Finding the share of Ti replaced by Ni that gives Ti (hcp) a chosen density

For Ti (hcp), a density of 5.872 g/cm³ is targeted, with a tolerance of 0.200 g/cm³. The share of Ti replaced by Ni is varied, and each setting is calculated with PBEsol in VASP 6.6.1. The search is restricted to 0, 25, 62.5, 75 and 100 %, since runs are possible at these settings alone.

The initial setting is 100 %. It gives 9.379 g/cm³. The first run was made at an extreme setting. Its result was too high. This left only the settings on one side as candidates. The next choice was 62.5 %, which gave 7.466 g/cm³.

Drawing a straight line through the last two points places the target near 31 %. At 25 %, the nearest setting, the result is 5.749 g/cm³. This value is within the tolerance. The search ends after three runs.